The task is to pick from 12 crystals of three elements the one whose maximum zone-centre phonon frequency without LO shift is 615.84 cm⁻¹, to within 20.00 cm⁻¹. Each candidate in turn is calculated with PET-MAD-S 1.6, using UPET.

From earlier calculations, the candidates have these volumes per atom:

| candidate | volume per atom (Å³) |
|---|---|
| SnSiO4 (Cmmm) | 9.88 |
| ZnCuAu (Imma) | 15.52 |
| Ti3PtS8 (R-3m) | 19.68 |
| V6CN5 (P2/m) | 8.68 |
| ZrTa5C6 (C2/m) | 11.40 |
| Nb2PbO6 (P-31m) | 14.55 |
| Hf4NbN5 (I4/mmm) | 11.49 |
| NaZrAl4 (Pm) | 19.08 |
| Al4CuRu (Cmmm) | 13.91 |
| Si5GeSn2 (Cm) | 23.79 |
| Al5As4P (Cm) | 22.43 |
| Ga2Au2C3 (R3m) | 14.25 |

Among crystals of three elements, those with a larger volume per atom mostly have a lower maximum zone-centre phonon frequency without LO shift, according to earlier results. The search follows this.

The first calculation, for SnSiO4, gives a maximum zone-centre phonon frequency without LO shift of 851.47 cm⁻¹.

The value is too high. Next comes ZnCuAu, whose volume per atom is larger, at 15.52 Å³. It gives 328.77 cm⁻¹.

With a straight line through the last two results, we expect the target near a volume per atom of 12.42 Å³. We take Hf4NbN5 (11.49 Å³) and get 572.05 cm⁻¹.

Assuming a straight line through the last two results, the target lies at a volume per atom of about 10.76 Å³. We pick ZrTa5C6, whose volume per atom of 11.40 Å³ is closest, and get 625.37 cm⁻¹.

That matches the target of 615.84 cm⁻¹. The search ends here.